### Which of the single layers meets the band gap requirement

We look for a crystal with a band gap of 2.0 eV, within 0.2 eV, among 14 single layers. Candidates are calculated one at a time with rSCAN, using VASP 6.6.1. Previous calculations provide the mean nearest-neighbour distance for all candidates, summarised here.

| candidate | mean nearest-neighbour distance (Å) |
|---|---|
| Al3BN4 | 1.614 |
| In3BiTe3Se3 | 2.777 |
| Mg2Br3Cl | 2.586 |
| WTe2 | 2.728 |
| CdSe | 2.554 |
| AlP | 2.258 |
| CuBr | 2.501 |
| HfS2 | 2.538 |
| ZrTe2 | 2.932 |
| BiSbSe3 | 2.864 |
| GeBi2Te3Se | 2.989 |
| InS | 2.525 |
| AlB3N4 | 1.492 |
| MoSe2 | 2.530 |

The selection is guided by a trend seen in earlier results for single layers: a larger mean nearest-neighbour distance mostly comes with a smaller band gap.

The search begins with BiSbSe3. Its band gap is 0.9 eV. The result is below the target. We therefore move to a crystal with a smaller mean nearest-neighbour distance, namely CuBr (2.501 Å), which gives 2.0 eV. This crystal meets the requirement, and the search ends here.